Finding the pressure that gives Ti2NiPdSi4 (Pm) a chosen lattice parameter b

At what pressure does the lattice parameter b of Ti2NiPdSi4 (Pm) come to 3.691 Å, within 0.002 Å? I answered this with r2SCAN calculations in the unnamed code. In practice, runs were possible at the following settings and no others: 0, 1.5, 3 and 4.5 GPa.

At 3 GPa, the first calculation gives 3.697 Å.

It is known that pressure usually shortens the lattice parameters. As the result up to this point was too high, this pointed towards 4.5 GPa, which gave 3.687 Å.

None of the available settings met the tolerance. The target, 3.691 Å, lies between the results for 3 GPa and 4.5 GPa, two neighbouring settings, and 4.5 GPa comes closest with 3.687 Å. Drawing a straight line between the two results gives an estimate of about 3.9 GPa for the target.